The aim is to find the pressure at which PtRu (WC type) has a density of 17.265 g/cm³ (tolerance 0.020 g/cm³). Calculations were run with r2SCAN in GPAW 26.7.0. The available settings are limited to 0, 2, 4, 6 and 8 GPa.

Starting at 2 GPa, the value obtained is 17.052 g/cm³. The value so far is too low. Since pressure raises the density, the next run used 6 GPa, which gave 17.270 g/cm³. The setting 6 GPa gives 17.270 g/cm³, which is close enough to 17.265 g/cm³. This concludes the search, after two runs. By interpolation, the value of exactly 17.265 g/cm³ corresponds to roughly 5.91 GPa.